What pressure gives TiSi2 (Fddd) the lattice parameter a we want?

We want the pressure at which TiSi2 (Fddd) has a lattice parameter a of 4.729 Å, to within 0.004 Å, and we find it with PBE calculations in VASP. Only 0, 2.5, 5 and 7.5 GPa are available as settings for the runs.

A first calculation at 0 GPa yields 4.806 Å.
Physics gives a clear hint here, since pressure usually shortens the lattice parameters. As the value so far is too high, the next step is 5 GPa, which yields 4.751 Å.
A linear estimate from the last two runs points to about 7.0 GPa. The nearest setting we can use is 7.5 GPa, and it gives 4.727 Å.
This meets the target of 4.729 Å within the tolerance, so no further runs are needed. In all, the search took three runs.